The aim is to locate the strain along [0001] under uniaxial stress for which the minimum direct gap of Na2SrSnO4 (P-6m2) comes to 2.535 eV within 0.008 eV, using GLLB-SC in GPAW. These calculations start from structures that had already been relaxed with PBE. We can run the calculation at -1.6, -0.8, 0, +0.8 and +1.6 % and at no other setting.

The first run, at −1.6 %, gives 2.376 eV. The first run used the setting at the very end of the range, and its result was too low, so the search continued with the settings on the only side left, beginning with 0 %. It gave 2.455 eV. Following a linear estimate based on the last two runs, the target lies near +1.62 %. The nearest available choice, +1.6 %, gives 2.538 eV. So +1.6 % is the answer, giving 2.538 eV, and the search needed three runs.